Among 11 crystals that contain iron, we searched for one with a maximum atomic spin moment of 3.0 μB to within 0.1 μB. Each candidate was calculated in turn with HSE06 as implemented in the unnamed plane-wave code.

Earlier calculations provide the mean nearest-neighbour distance for every candidate. These values are given in the following table.

| candidate | mean nearest-neighbour distance (Å) |
|---|---|
| FePb (P6/mmm) | 2.822 |
| CaYFe2O5 (P4/mmm) | 2.091 |
| FeSn (P6/mmm) | 2.725 |
| BaFeO3 (cubic perovskite) | 2.133 |
| Fe7Ni (Fm-3m) | 2.605 |
| SrYFe2O5 (P4/mmm) | 2.105 |
| MnFe7 (Fm-3m) | 2.654 |
| Fe7Cu (Fm-3m) | 2.622 |
| Fe2IrSn (F-43m) | 2.677 |
| FeCoNi4Pt3 (Cm) | 2.571 |
| Ba2GaFe3O8 (P3) | 1.991 |

Among crystals that contain iron, a larger mean nearest-neighbour distance mostly goes with a smaller maximum atomic spin moment, according to earlier results. We use this to guide the search.

The first calculation, for MnFe7, gave 4.0 μB. With the result above the target, we turned to FeSn, whose mean nearest-neighbour distance of 2.725 Å is larger. It yielded 3.0 μB. It is therefore the crystal that was looked for. The search required two runs.